Goal for BaTiO3 (cubic perovskite): find the shear strain between [110] and [001] that gives a band gap of 1.724 eV, to within 0.010 eV. Runs are done in GPAW at the LDA level. Runs can be done only at 0, +1.8, +3.6 and +5.4 %.

At 0 % the result is 1.779 eV. With the first run at the end of the range and the result too high, the search can only go one way. +1.8 % comes next and gives 1.727 eV. Target reached, and the search ends after two runs.